This entry follows a search among 15 crystals that contain barium for a mean nearest-neighbour distance of 2.72 Å, to within 0.03 Å. Each candidate was calculated in turn with SevenNet-0 in SevenNet. The candidates are listed below together with their mean atomic mass, which was already available.

<table>
<tr><th>candidate</th><th>mean atomic mass (u)</th></tr>
<tr><td>BaNi2As2 (I4/mmm)</td><td>80.91</td></tr>
<tr><td>Ba2SiN2Cl2 (C2/m)</td><td>57.38</td></tr>
<tr><td>BaCaPt3O8 (R3m)</td><td>68.51</td></tr>
<tr><td>Ba2ZrTaO6 (Fm-3m)</td><td>64.28</td></tr>
<tr><td>Ba2AgAuBi2 (P-6m2)</td><td>166.24</td></tr>
<tr><td>BaGe2 (CdI2 type)</td><td>94.20</td></tr>
<tr><td>BaCaRu2O6 (Imm2)</td><td>47.55</td></tr>
<tr><td>Ba2Si3Ge (Imm2)</td><td>71.92</td></tr>
<tr><td>BaFe2S3 (Cmcm)</td><td>57.53</td></tr>
<tr><td>BaSrHfTiO6 (I-4)</td><td>54.73</td></tr>
<tr><td>BaAuSi2Ge (I4mm)</td><td>92.62</td></tr>
<tr><td>BaSrHfSnO6 (Pmmm)</td><td>61.81</td></tr>
<tr><td>BaCuAgO2 (C2/c)</td><td>68.15</td></tr>
<tr><td>BaO (P4/nmm)</td><td>76.66</td></tr>
<tr><td>BaSr2Hf3O9 (P4/mmm)</td><td>66.14</td></tr>
</table>

Among crystals that contain barium, a higher mean atomic mass has mostly gone with a larger mean nearest-neighbour distance in earlier results, and the search uses this. Starting with BaNi2As2, the calculated mean nearest-neighbour distance is 2.58 Å. The value falls short, which points to a crystal with a higher mean atomic mass. Next is BaAuSi2Ge (92.62 u), giving 2.73 Å. This crystal meets the target of 2.72 Å and is the one we wanted. The search took two runs.